At which strain along [100] under uniaxial stress does YScSi2O7 (C2) attain a volume per atom of 12.14 Å³, to within 0.01 Å³? This was determined from PET-MAD-S 1.6 calculations performed with UPET. Calculations are available only at the following settings: -1, 0, +1 and +2 %.

At +2 %, the calculation gives 12.24 Å³. Because stretching a crystal usually gives it more volume, a value that is too high indicates on which side the target lies. The next run was therefore made at +1 % and yielded 12.20 Å³. The previous change moved the value toward the target without reaching it. Proceeding further, to 0 %, yields 12.17 Å³. The straight line through the last two points meets the target at roughly -1.0 %. We therefore ran -1 %, the nearest available setting, and obtained 12.13 Å³. This agrees with the target of 12.14 Å³ within the tolerance, and the search ends after four runs.

For reference, all calculations are collected below in the sequence in which they were carried out.

| strain (%) | volume per atom (Å³) |
|---|---|
| 2 | 12.24 |
| 1 | 12.20 |
| 0 | 12.17 |
| -1 | 12.13 |